At which pressure does ZnTe (zinc blende) reach a volume per atom of 26.7 Å³, within 0.1 Å³? We answer this with Stillinger-Weber calculations in LAMMPS. The available settings are 0, 1, 2 and 4 GPa, and runs are limited to these.

A first run at 0 GPa returns 28.4 Å³. It is known that pressure lowers the volume per atom. As the current value is too high, the search moves to 2 GPa and obtains 27.4 Å³. The linear estimate from the last two runs is about 3.4 GPa. At 4 GPa, the nearest setting available, the result is 26.6 Å³. This lies within the tolerance of the target, so the search ends after three runs.